Selecting a crystal with a set minimum optical phonon frequency from crystals that contain copper

Which of 13 crystals that contain copper has a minimum optical phonon frequency of 38.8 cm⁻¹, within 5.0 cm⁻¹? Candidates are calculated one at a time with PBEsol in the unnamed plane-wave code. The following bulk moduli come from earlier calculations on the candidates.

| candidate | structure | bulk modulus (GPa) |
|---|---|---|
| AlCuIrRu | P4mm | 233 |
| CuPSe | Pnma | 81 |
| Ta2Al3Cu | R-3m | 173 |
| Cu2AgSn | Cmcm | 117 |
| Cu2O | Pn-3m | 131 |
| Tl2CuAuO2 | C2/m | 21 |
| Al5CuWMo | P4/mmm | 160 |
| In2CuAsSe2 | I-4m2 | 60 |
| AlCuIr | P3m1 | 196 |
| CaCu2SiSeS3 | Cm | 67 |
| Tl2CuAgTe4 | I-4 | 43 |
| MgCu2SiSe2S2 | Fmm2 | 75 |
| AlCuRh | half-Heusler | 152 |

Among crystals that contain copper, earlier results show that a higher bulk modulus mostly goes with a higher minimum optical phonon frequency. This guides the choice of candidates.

First, CuPSe is calculated. Its minimum optical phonon frequency is 45.1 cm⁻¹. Too high. A candidate with a lower bulk modulus is next, MgCu2SiSe2S2 (75 GPa), which gives 59.6 cm⁻¹. MgCu2SiSe2S2 runs against the heuristic: its result lies further from the target. Other factors than bulk modulus matter, so the search continues. Next, with a lower bulk modulus: Tl2CuAgTe4 (43 GPa), giving 33.0 cm⁻¹. Linear estimate: bulk modulus of about 50 GPa. Nearest remaining candidate: In2CuAsSe2 (60 GPa), giving 42.1 cm⁻¹. The search stops here, since this crystal matches 38.8 cm⁻¹.